This search concerned the strain along [1-100] under uniaxial stress needed for MoN (NiAs type) to reach a minimum optical phonon frequency of 144.5 cm⁻¹, within 0.8 cm⁻¹. The minimum optical phonon frequency was calculated with PBE, using the unnamed code. Runs could be performed only at -4.5, -3, -1.5 and 0 %.

The first value obtained, at 0 %, was 148.8 cm⁻¹.
Since the first run was at the limit of the range and gave too high a value, every remaining candidate lay on one side of it. The following run used -3 % and returned 142.1 cm⁻¹.
A linear estimate from the last two runs put the target at about -1.9 %, so the next run was made at the nearest available setting, -1.5 %. It gave 145.9 cm⁻¹.
For -3 % and -1.5 %, two neighbouring settings, the results enclosed the target of 144.5 cm⁻¹ without either coming within the tolerance. I therefore recorded -1.5 % as the closest, with 145.9 cm⁻¹. Along a straight line between the two results, the target was reached at about -2.1 %.